Ionisation energy across films with (110) faces: locating a target value

The search covers 11 films with (110) faces, looking for an ionisation energy of 9.2 eV with a tolerance of 0.2 eV. Each candidate is calculated separately with LDA in VASP. The crystal structures had been relaxed beforehand with HSE06. Earlier calculations provide the band gap of all candidates, as summarized below.

| candidate | crystal structure | film | band gap (eV) |
|---|---|---|---|
| ZnMoO4(110) | P2/c | 7.2 Å | 2.667 |
| CdZnS2(110) | I-42d | 7.9 Å | 1.833 |
| MgZnSe2(110) | I-42d | 8.2 Å | 2.192 |
| MgF2(110) | rutile | 16.4 Å | 5.816 |
| Mg3BN3(110) | P4/mmm | 8.7 Å | 0.588 |
| Sr2MgSb2(110) | Cmc2_1 | 9.2 Å | 0.735 |
| Ba2Sn3O8(110) | C2/m | 17.1 Å | 1.985 |
| CuBSe2(110) | I-42d | 7.4 Å | 1.214 |
| HfO2(110) | P2_1/c | 3.6 Å | 3.879 |
| Ca2Ge3O8(110) | C2/m | 5.1 Å | 3.151 |
| ZrO2(110) | P2_1/c | 10.9 Å | 3.722 |

The choice is guided by earlier results for films with (110) faces: in these, a larger band gap mostly comes with a higher ionisation energy.

First, Ba2Sn3O8(110) is calculated, giving an ionisation energy of 5.2 eV. Since the result falls short of the target, the next choice is MgF2(110), whose band gap of 5.816 eV is larger. It yields 9.2 eV. This crystal meets the target of 9.2 eV, so the search ends after two runs.